**Which strain along [0001] under uniaxial stress gives GaInN2 (R-3m) the volume per atom we want**

Take GaInN2 (R-3m). Which strain along [0001] under uniaxial stress gives it a volume per atom of 11.590 Å³, to within 0.008 Å³? We'll find out by running SevenNet-l3i5 in SevenNet. The choices are 0, +1, +2 and +3 %. Those are the only settings we can run.

First run: 0 %. Result: 11.425 Å³. Our value is too low. Because stretching a crystal usually gives it more volume, the next step is +1 %. It gives 11.477 Å³. The straight line through the last two results reaches the target near +3.2 %. So next is +3 %, the closest we have. That gives 11.590 Å³. That is close enough to 11.590 Å³. The search is done after three runs.